### Search for a target minimum direct gap among crystals that contain titanium

Among 10 crystals that contain titanium, the one with a minimum direct gap of 4.15 eV, within 0.10 eV, is sought. Candidates are calculated one after another with PBE, using GPAW.

The table below lists the mean nearest-neighbour distance of each candidate as obtained in earlier calculations.

```
candidate,mean nearest-neighbour distance (Å)
PbTiO3 (P4mm),1.9915
HfTi2O6 (C2),1.8365
ZrTi2GeO8 (Imm2),1.9494
TiSi3O8 (P3),1.6492
ZrTiO4 (P-4m2),1.9870
MgTi2O5 (Cmc2_1),1.9277
HfTiGe2O8 (I-4),1.8513
TiGe2N4 (R3m),1.9516
TiGeO4 (F-43m),1.7716
CaTiO3 (P4mm),1.9634
```

For crystals that contain titanium, a larger mean nearest-neighbour distance has in earlier results usually been accompanied by a smaller minimum direct gap. The next candidate was selected accordingly. Starting with TiGe2N4, the calculated value is 1.40 eV. The result lies below the target, so TiSi3O8, whose mean nearest-neighbour distance is smaller at 1.6492 Å, is calculated next. It yields 4.31 eV. This result is too high, so a crystal with a larger mean nearest-neighbour distance is taken next: HfTi2O6, with 1.8365 Å. It gives 3.84 eV. This result is too low, so a crystal with a smaller mean nearest-neighbour distance is taken next: TiGeO4, with 1.7716 Å. It gives 4.22 eV. As the result lies within the tolerance, the search ended with this crystal.